Minimum direct gap of WS2 (P6_3/mmc) as a function of biaxial strain in the (0001) plane

For WS2 (P6_3/mmc), the biaxial strain in the (0001) plane is varied until the calculated minimum direct gap equals 1.677 eV within 0.030 eV. All runs use PBE+D3(BJ) in the unnamed plane-wave code. Only the following settings can be evaluated: -2.4, -1.2, 0, +1.2 and +2.4 %.

At 0 %, the initial run gives 1.831 eV.
The value is too high, and one run alone does not indicate the direction of change. A second run at +1.2 % gives 1.673 eV.
The result agrees with the target of 1.677 eV within the tolerance, so no further runs are needed.
By interpolation between the runs, a value of exactly 1.677 eV corresponds to about +1.17 %.